## Finding the biaxial strain in the (100) plane that gives Li3PO4 (Pmn2_1) a chosen maximum zone-centre phonon frequency without LO shift

The goal here is to find the biaxial strain in the (100) plane at which Li3PO4 (Pmn2_1) has a maximum zone-centre phonon frequency without LO shift of 1000.35 cm⁻¹, within 1.00 cm⁻¹. We answer this with PBE, using VASP 6.6.1. The set of allowed settings is limited to -1.5, -0.75, 0, +0.75 and +1.5 %.

As a starting point, we take 0 %. The result is 1006.24 cm⁻¹. The value is above the target. With only one run, the direction is not yet known, so we try −1.5 % next, which gives 1017.10 cm⁻¹. If we draw a straight line through the last two results, it meets the target at roughly +0.81 %. We use the closest setting, +0.75 %, and obtain 1000.96 cm⁻¹. Since this is close enough to 1000.35 cm⁻¹, the search is complete.